Calculations with r2SCAN in the unnamed code were used to find which of 12 crystals that contain magnesium has a maximum zone-centre phonon frequency without LO shift of 665.78 cm⁻¹, within 20.00 cm⁻¹. We calculated one candidate at a time.

Earlier calculations provide the volume per atom for every candidate. These values are given in the following table.

```
candidate,volume per atom (Å³)
Mg2ZnCdO4 (P3m1),12.859
MgZn5S6 (Pmm2),20.064
Mg3Bi2 (P-3m1),27.912
Mg2SiSnO6 (R3),9.946
LaMg2TaO6 (C2/m),13.441
Mg3P2 (P-3m1),19.438
MgAg2SnS4 (I-42m),23.894
MgZnCd2Se4 (Amm2),26.574
Mg3As2 (Pn-3m),23.408
MgZrF6 (R-3),15.835
MgHfN2 (R-3m),11.213
CaMg3Se4 (Cm),28.377
```

Earlier results for crystals that contain magnesium show that those with a larger volume per atom mostly have a lower maximum zone-centre phonon frequency without LO shift. This trend guides the choice of candidates.

Mg2ZnCdO4 was calculated first and gave a maximum zone-centre phonon frequency without LO shift of 640.94 cm⁻¹. The last result fell short of the target. We therefore moved to a smaller volume per atom and calculated MgHfN2 (11.213 Å³), obtaining 660.95 cm⁻¹. It is therefore the crystal that was looked for. The search required two runs.